For 9 crystals of two elements, the question is which one reaches a transverse speed of sound of 2.7 km/s within 0.1 km/s. One candidate after another is calculated with PET-OMAD-S, using UPET. For each candidate, the volume per atom is known from earlier calculations and is given here.

| candidate | structure | volume per atom (Å³) |
|---|---|---|
| CaTe | rock salt | 31.1 |
| Al3Cu | P4/mmm | 14.6 |
| Na2Tl | P6/mmm | 27.3 |
| LiSb | P4/mmm | 21.0 |
| TaIr | P4/mmm | 15.6 |
| Ca2Bi | I4/mmm | 32.0 |
| CuRu | R-3m | 12.6 |
| RhIr3 | Cu3Au type | 13.9 |
| SrSi2 | CdI2 type | 22.6 |

Earlier results for crystals of two elements show that those with a larger volume per atom mostly have a lower transverse speed of sound, and this guides the choice. As a starting point, LiSb is calculated, giving a transverse speed of sound of 1.7 km/s. Since the result falls short of the target, the next candidate is CuRu, with a smaller volume per atom of 12.6 Å³. Its result is 2.7 km/s. Since its value falls within the tolerance, this crystal is the one sought.